Among 12 crystals of space group P3m1, we look for one whose minimum direct gap equals 5.8 eV, within 0.1 eV, calculating one candidate after another with r2SCAN0 in VASP. All calculations use structures relaxed beforehand with r2SCAN.

The following table gives the mean atomic mass of the candidates, known before the search.

```
candidate	mean atomic mass (u)
Al3In3PN5	44
MgZn2O3	34
YAlBN3	28
Al6Sb2AsP3	48
In2BN3	47
Ga5InP6	54
GaIn2N3	57
MgCd2O3	50
AlGa2P3	43
AlGa2Sb3	89
AlGa2As3	65
AlGaBN3	25
```

The search draws on earlier results for crystals of space group P3m1, which show that a higher mean atomic mass mostly comes with a smaller minimum direct gap.

First, we calculate AlGa2Sb3 and obtain 1.7 eV. Too low, so we turn to MgZn2O3, whose mean atomic mass of 34 u is lower. It gives 4.0 eV. To bring the result up toward the target, we choose a lower mean atomic mass: AlGaBN3 with 25 u, giving 5.8 eV. This crystal matches the target of 5.8 eV, so no further candidate is needed.